We want the share of Ga replaced by Al at which the formation energy of Ga3InO6 (R3) reaches −2.080 eV/atom, within 0.050 eV/atom, and we find it with LDA calculations in Quantum ESPRESSO. We can only run calculations at 0, 33.3, 66.7 and 100 %, so those are the settings we have to work with.

At 100 %, our first calculation gives −3.024 eV/atom.

Starting at an end of the range, we get a value that is too low. That leaves one direction to search in. 33.3 % comes next and gives −2.409 eV/atom.

The last step helps but doesn't reach the target, so we continue to 0 %. That gives −2.106 eV/atom.

Close enough: the result sits within the tolerance, so the search ends here.

This table collects the runs described above, in the order we did them.

```
share replaced (%)  formation energy (eV/atom)
100                                     −3.024
33.3                                    −2.409
0                                       −2.106
```